The minimum direct gap across crystals that contain cadmium and a match to the target

The question was which of these 15 crystals that contain cadmium reaches a minimum direct gap of 2.42 eV, give or take 0.10 eV. I worked through them one by one with PBE in VASP.

I already had the volume per atom of every candidate from previous calculations, listed below.

| candidate | volume per atom (Å³) |
|---|---|
| CaZnCdS3 (P3m1) | 25.659 |
| La2CdTe4 (I-42d) | 32.587 |
| Mg3CdS4 (P-43m) | 23.755 |
| CaCd2P2 (P-3m1) | 22.791 |
| Zn2Cd2TeSe3 (Pmm2) | 28.031 |
| Mg3Cd4Se5S2 (R3m) | 27.442 |
| Ti2CdGeO6 (R3) | 12.585 |
| ZnCdPb4O6 (Cm) | 22.079 |
| Zn3CdF8 (Pm-3m) | 11.661 |
| Mg3Cd5Te8 (Amm2) | 35.555 |
| Be2Cd3S5 (R3m) | 21.149 |
| Ca3CdF8 (Cmmm) | 13.948 |
| CdHClO (P6_3mc) | 16.102 |
| CdPb3S4 (R-3m) | 25.401 |
| Zn2CdSe3 (Imm2) | 25.505 |

Among crystals that contain cadmium, a larger volume per atom has mostly gone with a smaller minimum direct gap in earlier results. I let that steer which candidate to try.

1. First up was La2CdTe4, at 0.51 eV.
2. As the last result was too low, the search moved to a smaller volume per atom and took ZnCdPb4O6 (22.079 Å³), giving 1.72 eV.
3. From a linear estimate based on the last two results, the target should be near a volume per atom of 16.000 Å³. The closest remaining candidate is CdHClO, at 16.102 Å³, which gave 2.47 eV.

That makes this the crystal I was after, matching 2.42 eV closely enough.